### SrHfO3 (R-3): biaxial strain in the (0001) plane required for a given minimum direct gap

The biaxial strain in the (0001) plane is sought at which SrHfO3 (R-3) has a minimum direct gap of 4.496 eV (tolerance 0.020 eV). Runs are done with PBEsol in the unnamed plane-wave code. No settings other than -1, 0, +1 and +2 % can be run.

Run 1 at +2 %: 4.355 eV. With 0 %, the next run gives 4.628 eV. This follows from the first run, which used the outermost setting and returned a value that was too low, so only one side of the range was left to search.

A straight line through the last two runs reaches the target at about +1.0 %. The nearest available setting, +1 %, gives 4.499 eV. That meets the target of 4.496 eV within the set tolerance, so no further runs are needed.

The following table records each of the runs above in the sequence in which they were made.

```
strain (%),minimum direct gap (eV)
2,4.355
0,4.628
1,4.499
```